The question here is at which biaxial strain in the (0001) plane the density of SiC (wurtzite) reaches 3.124 g/cm³, within 0.007 g/cm³. We answer it with PET-OMat-S calculations in UPET 0.3.1. The settings available for a run are -0.75, 0, +0.75 and +1.5 %, and nothing in between.

We start at -0.75 % and get 3.214 g/cm³. So far the value is too high, and stretching a crystal usually lowers its density. That points to +0.75 % as the next setting, and it gives 3.126 g/cm³. Since the value is within the tolerance, the workflow stops at this point.